# Finding the share of Si replaced by Sn that gives SiGe (wurtzite) a target volume per atom

The task is to find the share of Si replaced by Sn at which SiGe (wurtzite) has a volume per atom of 23.45 Å³, within 0.40 Å³. Calculations with PET-OMAD-S in UPET 0.3.1 provide the answer. Only the settings 0, 33.3, 50, 83.3 and 100 % are available for runs.

Run one uses 83.3 % and returns 27.12 Å³. That is too high, and one run does not show which way to go, so the second run uses 100 %. It gives 28.50 Å³.

A linear estimate from the last two runs points to about 39 %. You take the closest setting, 33.3 %, and get 23.30 Å³. With this result the search is complete.